The search covers 10 crystals of space group Cm. Target: a maximum zone-centre phonon frequency without LO shift of 696 cm⁻¹, within 20 cm⁻¹. Each run is one MACE-MPA-0 calculation in MACE for one candidate.

Known in advance: the mean atomic mass of each candidate. Here it is:

| candidate | mean atomic mass (u) |
|---|---|
| In4Se2SI | 97 |
| Ir8Si7Ge | 113 |
| YAl2Ga2InP6 | 49 |
| Sc2InBN4 | 34 |
| ScGa3O6 | 35 |
| MgZnGe2O6 | 33 |
| AlGaB2N4 | 22 |
| TaNb3As4 | 95 |
| Ta3NbO8 | 64 |
| LaBi3O8 | 74 |

We use a trend from earlier results. In crystals of space group Cm, the maximum zone-centre phonon frequency without LO shift is mostly lower when the mean atomic mass is higher.

The search begins with Ir8Si7Ge, which gives 436 cm⁻¹.

This is too low. So the next crystal should have a lower mean atomic mass. We take LaBi3O8, with mean atomic mass 74 u. It gives 605 cm⁻¹.

A straight line through the last two results reaches the target at a mean atomic mass near 53 u. The closest candidate still left is YAl2Ga2InP6 (49 u), which gives 412 cm⁻¹.

The result for YAl2Ga2InP6 moved away from the target. This goes against the rule of thumb. So mean atomic mass is not all that counts. The search goes on. Since the result is too low, we choose a crystal with a lower mean atomic mass. This is AlGaB2N4, at 22 u. Its result is 954 cm⁻¹.

A straight line through the last two results puts the target at a mean atomic mass of about 35 u. Of the remaining candidates, ScGa3O6 comes nearest (35 u). It gives 697 cm⁻¹.

So the search ends with this crystal, close enough to 696 cm⁻¹.